## On the choice of share of Sn replaced by Bi for a specified lattice parameter a in SnSe (rock salt)

This section determines, by calculation with PET-OMAD-S in UPET 0.3.1, the share of Sn replaced by Bi that gives SnSe (rock salt) a lattice parameter a of 5.9608 Å to within 0.0020 Å. At settings other than 0, 6.25, 12.5 and 25 %, no runs could be done.

The first run, at 0 %, gives 5.9465 Å. At the outermost setting the first result falls short of the target. The remaining candidates all lie on one side of it, so 6.25 % follows, with the result 5.9552 Å. By a linear estimate based on the last two runs, the target lies at about 10.3 %. The next run is therefore at 12.5 %, with the result 5.9610 Å. With this value the tolerance is met, and the search is complete.